**Finding the pressure at which ZnSnO2 (Pm) reaches a target density**

For ZnSnO2 (Pm), the aim is to find the pressure at which the density comes to 5.99 g/cm³, within 0.06 g/cm³, using r2SCAN calculations in GPAW. Only the settings 0, 4, 8 and 16 GPa were available for the runs.

With 4 GPa as the first setting, the result is 6.46 g/cm³. It is known that pressure raises the density. With the present value too high, the next run therefore uses 0 GPa, which yields 5.99 g/cm³. With this value inside the tolerance, the search is complete after two runs.